This section determines the biaxial strain in the (11-20) plane that brings the minimum optical phonon frequency of CaMg2BiP (P3m1) to 92 cm⁻¹, to within 1 cm⁻¹, using PBEsol as implemented in VASP 6.6.1. Calculations are available only at the settings 0, +1.2, +2.4 and +3.6 %.

Starting at 0 %, the calculation produces 103 cm⁻¹.
First run: extreme setting, value too high. Only the settings on one side remain, so +2.4 % comes next. Result: 96 cm⁻¹.
The last two results, joined by a straight line, point to about +3.8 %. Since the nearest available setting is +3.6 %, the next run is made there. It gives 92 cm⁻¹.
The result falls within the tolerance, which ends the search after three runs.

Each run mentioned above appears in the table below, listed in the order of its calculation.

```
strain (%)  min. optical phonon at Γ (cm⁻¹)
0                                       103
2.4                                      96
3.6                                      92
```